Band gap of Si3N4 (P31c) as a function of biaxial strain in the (0001) plane

The aim was to find the biaxial strain in the (0001) plane at which the band gap of Si3N4 (P31c) reached 5.11 eV, within 0.02 eV. This was answered with GFN1-xTB calculations in tblite. Relaxation of the structures had been done with PBEsol, ahead of the calculations listed here. No runs were possible between or beyond the listed settings, which were 0, +0.5, +1 and +1.5 %.

At +1 %, the first run gave 4.96 eV.
Too low so far. One run alone could not show the direction, and a second was made at 0 %, with 5.15 eV.
The results at 0 % and +1 % bracketed the target. A run at +0.5 %, between them, gave 5.06 eV.
Between the neighbouring settings 0 % and +0.5 % the result passed through 5.11 eV, but no available setting came within the tolerance. The closest result, 5.15 eV, came from 0 %. A linear estimate put the crossing at about +0.22 %.